Screening crystals that contain chlorine for a chosen density

The target is a density of 2.14 g/cm³, within 0.10 g/cm³. The candidates are 12 crystals that contain chlorine. Each is calculated in turn with r2SCAN+rVV10 in VASP 6.6.1.

Below, each candidate appears with its known mean atomic mass.

| candidate | structure | mean atomic mass (u) |
|---|---|---|
| CsCdCl3 | cubic perovskite | 70 |
| CsCl | CsCl type | 84 |
| LaTeCl | P6_3mc | 101 |
| MoCl6 | Im-3m | 44 |
| ScInAsCl | R3m | 68 |
| TlCdCl3 | cubic perovskite | 85 |
| KCdCl3 | cubic perovskite | 52 |
| InAgAsCl | P3m1 | 83 |
| BaPbPCl | Pmm2 | 103 |
| SnCl2 | CdI2 type | 63 |
| LiYPCl | R3m | 41 |
| LiCl | rock salt | 21 |

Among crystals that contain chlorine, a higher mean atomic mass mostly goes with a higher density. Earlier results show this. We use it to pick the next candidate. CsCl is calculated first. Its density is 4.09 g/cm³. The value is too high. We choose LiYPCl, whose mean atomic mass is lower, at 41 u. It returns 3.05 g/cm³. This is too high. So a crystal with a lower mean atomic mass comes next. That is LiCl, with a mean atomic mass of 21 u. It gives 2.15 g/cm³. That is the crystal we wanted. The search took three runs.